**A crystal with a chosen effective electron mass among crystals of space group Cm**

The question was which of 11 crystals of space group Cm comes to an effective electron mass of 0.449 mₑ, within 0.010 mₑ. I calculated the effective electron mass one candidate at a time with PBE in GPAW 26.7.0. The geometries come from an earlier relaxation with PBEsol, not from these calculations.

From earlier calculations, the band gap of each candidate is already known, as the table below shows.

| candidate | band gap (eV) |
|---|---|
| Al6Sb3As2P | 0.5 |
| Al3Ga2Sb2As3 | 0.9 |
| Cs6ZnSnS6 | 2.0 |
| ScAl3Ga2N6 | 3.2 |
| Al3InB2P6 | 0.5 |
| Mg5HgTe2Se3S | 1.5 |
| Si3GeC4 | 2.3 |
| Mg5HgTeSe4S | 1.5 |
| Al2In3SbAs4 | 0.3 |
| Mg3HgO4 | 0.7 |
| KYHg2Cl8 | 2.1 |

Earlier results for crystals of space group Cm show that those with a larger band gap mostly have a larger effective electron mass, and I used this to guide the choice. For Mg3HgO4, the first one I calculated, the result was 0.292 mₑ. The value fell short, so I went on to Mg5HgTe2Se3S, whose band gap of 1.5 eV is larger. It came out at 0.169 mₑ. The result for Mg5HgTe2Se3S moved away from the target, against the rule of thumb, so the band gap is clearly not all that counts. I carried on with the search from there. Being too low, the result pointed to a crystal with a larger band gap. That was Si3GeC4, at 2.3 eV, with a result of 0.362 mₑ. Since the result was below the target, I moved to ScAl3Ga2N6, with a larger band gap of 3.2 eV, and got 0.452 mₑ. That makes this crystal the one being looked for, and the search stops here.